The task is to find which of 11 crystals of space group Pm has an effective electron mass of 0.51 mₑ, within 0.02 mₑ. The effective electron mass is calculated for one candidate at a time, with r2SCAN in the unnamed plane-wave code. Each candidate already has a calculated minimum direct gap. The values are as follows.

| candidate | minimum direct gap (eV) |
|---|---|
| TaNbSb2O10 | 2.75 |
| Ga7BN8 | 2.66 |
| Ba2SrTi3O9 | 2.99 |
| Zr2HfSiO8 | 3.38 |
| HfSiGe2O8 | 2.52 |
| Mg2ZnCdO4 | 1.73 |
| MgScGaSnN4 | 1.67 |
| Ba4ClF7 | 6.73 |
| Ga3AlN4 | 2.89 |
| YMgGaSnN4 | 1.29 |
| Ge2SiN4 | 3.44 |

The candidates are crystals of space group Pm. For such crystals of space group Pm, earlier results link a larger minimum direct gap with a larger effective electron mass in most cases. The choice relies on this link.

1. First candidate: YMgGaSnN4. The calculation gives 0.19 mₑ.
2. The value falls short. A larger minimum direct gap should help. Ge2SiN4 has 3.44 eV and gives 0.33 mₑ.
3. A straight line through the last two results puts the target at a minimum direct gap of about 6.20 eV. Of the remaining candidates, Ba4ClF7 comes nearest, at 6.73 eV. It gives 0.52 mₑ.

This crystal is the one sought. The search ends.